In this exercise, we look for the thickness of a film with (10-10) faces at which MoSiC2 (P6_3mc) has a mean nearest-neighbour distance of 1.8963 Å, to within 0.0020 Å. The calculations use PBEsol in GPAW 26.7.0. You can only run the calculation at the following settings: 5.4, 8, 10.7 and 13.4 Å.

The calculation at 5.4 Å comes out at 1.8600 Å. Our first run sat at the end of the range of settings, and its value came out too low. Only settings on one side remain, so we try 10.7 Å next, which gives 1.8951 Å. That meets the target of 1.8963 Å within the tolerance, and the search ends.